## Search among crystals that contain phosphorus for a given minimum direct gap

We search 12 crystals that contain phosphorus for a minimum direct gap of 0.713 eV, within 0.050 eV. One candidate is calculated at a time, with r2SCAN in VASP.

Earlier calculations provide the volume per atom for all candidates, as listed here.

| candidate | structure | volume per atom (Å³) |
|---|---|---|
| CuSiPS | R3m | 17.66 |
| GaIn2P3 | Imm2 | 23.78 |
| Al3Ga2P5 | Cm | 20.39 |
| SrCa3Zn2P4 | Amm2 | 26.96 |
| Al5InAs5P | Cm | 23.26 |
| AlInAsP | Pmn2_1 | 24.19 |
| Ga2In2As3P | R3m | 24.94 |
| Al2Ga2SbP3 | Amm2 | 22.41 |
| Ga2BP3 | I-4m2 | 17.14 |
| Al2Ga2SbP3 | Pm | 22.29 |
| Al2SbP | R3m | 24.75 |
| AlInSbP | R3m | 27.49 |

Earlier results for crystals that contain phosphorus show that those with a larger volume per atom mostly have a smaller minimum direct gap. This guides the choice. We start with Al3Ga2P5. It gives 2.390 eV. Above the target, so we move to a larger volume per atom. AlInSbP has 27.49 Å³ and gives 0.512 eV. By a straight line through the last two points, the target lies at a volume per atom near 26.73 Å³. We pick SrCa3Zn2P4, with 26.96 Å³. It gives 0.704 eV. This crystal meets the target of 0.713 eV. The search ends here.